**Searching crystals of four elements for a given volume per atom**

Among 11 crystals of four elements, we look for one with a volume per atom of 23.3 Å³ ± 0.7 Å³. Candidates are calculated one by one with PET-MAD-S 1.6 in UPET.

Each candidate's mean atomic mass, known in advance, is given below.

```
candidate	structure	mean atomic mass (u)
Na3Li3Br2Cl4	C2/m	32.6
AlGa2In3N6	Amm2	49.6
Zr4HfNbN6	Cm	60.0
Ga2In4Sb3As3	C2	99.1
RbTlPb2I6	P4/mmm	146.6
Ge2SnPb3C2	R3m	113.7
Sn8Te4Se3S	C2/m	108.1
AlGaIn2P4	Pmm2	56.3
GaInBiP	P3m1	106.1
TiVCN	R3m	31.2
ZrSnSe2S2	Cm	72.0
```

The choice uses a trend from earlier results for crystals of four elements: where the mean atomic mass is higher, the volume per atom is mostly larger.

Starting with Ga2In4Sb3As3, the calculation gives 29.5 Å³.

Too high, so next a crystal with a lower mean atomic mass: ZrSnSe2S2, at 72.0 u. It gives 25.5 Å³.

Linear estimate from the last two results: mean atomic mass about 57.1 u. The nearest remaining candidate, AlGaIn2P4 at 56.3 u, gives 22.9 Å³.

This crystal meets the target 23.3 Å³, and the search ends.